## Finding the strain along [100] under uniaxial stress that gives Si3SnC4 (Amm2) a target minimum direct gap

The question is which strain along [100] under uniaxial stress brings the minimum direct gap of Si3SnC4 (Amm2) to 1.358 eV within 0.008 eV. I calculate this with PBE in GPAW. All structures come from an earlier relaxation with PBEsol. Runs were possible only at -1.6, -0.8, 0, +0.8 and +1.6 %, so the answer is limited to these settings.

The first run, at +1.6 %, gives 1.390 eV. At the extreme setting used first, the computed value is too high. The remaining settings lie on a single side, and +0.8 % is taken next. It gives 1.362 eV. With this, the search is done. The result is within the tolerance, and it took two runs.